To find a crystal with an interlayer binding energy of 0.2059 J/m², within 0.0080 J/m², among 10 sheets that contain selenium, we calculate the interlayer binding energy of the candidates one by one, with LDA in VASP 6.6.1. From earlier calculations we already know the layer spacing of every candidate. They are collected here.

| candidate | form | layer spacing (Å) |
|---|---|---|
| MoSe2 | parallel, Se over Mo | 6.35 |
| Bi2Te2Se | turned 180°, Te over Se | 10.95 |
| WSeS | turned 180°, S over a hollow | 6.38 |
| NbSeS | turned 180°, Se over a hollow | 5.91 |
| PtSe2 | turned 180°, Se over a deeper Se | 5.24 |
| GaSe | turned 180°, Se over Se | 8.55 |
| ZrSeS | parallel, Se over Se | 5.82 |
| Sb2TeSe2 | turned 180°, Se over Te | 9.59 |
| WSe2 | turned 180°, Se over a hollow | 6.57 |
| PbSe | turned 180°, Pb over Pb | 4.23 |

Among sheets that contain selenium, a larger layer spacing has mostly gone with a lower interlayer binding energy in earlier results. We use this to decide which candidate to try.

The search begins with Bi2Te2Se, whose interlayer binding energy turns out to be 0.1056 J/m². The result falls short of the target. Next comes GaSe, with a smaller layer spacing of 8.55 Å, and it gives 0.0660 J/m². With GaSe, the value went the wrong way despite the rule of thumb. Evidently the layer spacing is not the only factor, and the search goes on. We are below the target, so we move to a smaller layer spacing and take PtSe2 (5.24 Å). The result is 0.2684 J/m². If we draw a straight line through the last two results, the target falls at a layer spacing of roughly 6.26 Å. The closest candidate left is MoSe2, at 6.35 Å, which yields 0.2114 J/m². That matches the target of 0.2059 J/m², so this crystal is the one sought.